Question: which of 14 crystals that contain tin has a Fermi velocity of 3.39 ×10⁵ m/s, within 0.40 ×10⁵ m/s? The Fermi velocity is calculated with r2SCAN in the unnamed code, one candidate at a time. Structures: relaxed with PBEsol prior to the calculations reported here. The following table gives the mean atomic mass, known beforehand, for every candidate.

```json
[
  {"candidate": "CdSnSb2", "structure": "R3m", "mean atomic mass (u)": 119},
  {"candidate": "HgSnPb2", "structure": "Cm", "mean atomic mass (u)": 183},
  {"candidate": "CdSnTe2", "structure": "R-3m", "mean atomic mass (u)": 122},
  {"candidate": "CoCuSn2", "structure": "P-3m1", "mean atomic mass (u)": 90},
  {"candidate": "Fe3Sn", "structure": "Fm-3m", "mean atomic mass (u)": 72},
  {"candidate": "Ti3Sn", "structure": "Fm-3m", "mean atomic mass (u)": 66},
  {"candidate": "CoRu2Sn", "structure": "Heusler", "mean atomic mass (u)": 95},
  {"candidate": "ZnSnTe2", "structure": "Cm", "mean atomic mass (u)": 110},
  {"candidate": "VCo2Sn", "structure": "Heusler", "mean atomic mass (u)": 72},
  {"candidate": "SnTeSe", "structure": "P3m1", "mean atomic mass (u)": 108},
  {"candidate": "MnNi2Sn", "structure": "Heusler", "mean atomic mass (u)": 73},
  {"candidate": "InAgSn", "structure": "Amm2", "mean atomic mass (u)": 114},
  {"candidate": "InSn", "structure": "CsCl type", "mean atomic mass (u)": 117},
  {"candidate": "SnSb", "structure": "I-4m2", "mean atomic mass (u)": 120}
]
```

For crystals that contain tin, earlier results indicate that the Fermi velocity is mostly higher when the mean atomic mass is higher. This is used to select candidates.

1. Run 1: CoCuSn2, Fermi velocity 5.90 ×10⁵ m/s.
2. The value is above the target. The next candidate, Fe3Sn, has a lower mean atomic mass (72 u) and gives 3.54 ×10⁵ m/s.

This meets the target within the tolerance, and the search among the crystals ends here.